Tuning the band gap of ZnIn2SiO6 (R-3) through the biaxial strain in the (0001) plane

At which biaxial strain in the (0001) plane does ZnIn2SiO6 (R-3) attain a band gap of 1.34 eV within 0.02 eV? I address this question with PBE in VASP. Calculations were feasible at 0, +1, +2 and +3 % and at no other setting.

My first run, at +3 %, gives 1.18 eV. My first result, obtained at one limit of the settings, was below the target. With only one direction left to explore, I ran +2 % next and obtained 1.33 eV. The result agrees with 1.34 eV within the tolerance, which concluded the search. In total I made two runs.